The task is to find, among 11 crystals of three elements, a crystal with a Fermi velocity of 6.62 ×10⁵ m/s within 0.40 ×10⁵ m/s. We use optPBE-vdW in VASP 6.6.1 and treat the candidates one by one. Earlier calculations give the mean nearest-neighbour distance of each candidate, as the following table lists.

| candidate | structure | mean nearest-neighbour distance (Å) |
|---|---|---|
| SrAgO2 | P4/mmm | 2.27 |
| CdGeN2 | R-3m | 1.89 |
| InAg2Au | P4/mmm | 2.96 |
| CuAuO2 | R-3m | 1.92 |
| TiMoN2 | R-3m | 2.13 |
| CdSiN2 | R-3m | 1.82 |
| SrCuO2 | P4/mmm | 2.15 |
| InCu2Au | P4/mmm | 2.79 |
| TiNbN2 | R-3m | 2.15 |
| TiVN2 | R-3m | 2.09 |
| TiAlN2 | R-3m | 2.06 |

For crystals of three elements, previous results indicate that mean nearest-neighbour distance and Fermi velocity mostly rise together, so that a larger mean nearest-neighbour distance points to a higher Fermi velocity. This serves as a guide in the search. For CdSiN2, our first candidate, the calculation yields 2.32 ×10⁵ m/s. The value lies below the target. We therefore choose SrAgO2, with a larger mean nearest-neighbour distance of 2.27 Å, and obtain 7.79 ×10⁵ m/s. This result is too high, so we turn to a crystal with a smaller mean nearest-neighbour distance: SrCuO2, whose mean nearest-neighbour distance is 2.15 Å. It gives 6.38 ×10⁵ m/s. This crystal matches the target 6.62 ×10⁵ m/s and ends the search after three runs.